### Determination of the thickness of a film with (11-20) faces that yields a prescribed minimum direct gap in Mg2Zn2SeS3 (P3m1)

A sequence of runs with PBEsol in VASP is carried out to identify the thickness of a film with (11-20) faces at which the minimum direct gap of Mg2Zn2SeS3 (P3m1) equals 2.68 eV within 0.01 eV. The settings considered here are restricted to 3.9, 5.9, 7.9 and 9.8 Å.

The search is begun at 3.9 Å, where 2.93 eV is found.

Since the result at the outermost setting already exceeded the target, only settings on one side were left. The calculation was then repeated with 7.9 Å, which gave 2.68 eV.

With this value, the target of 2.68 eV is met within the tolerance, so the search was ended after two runs.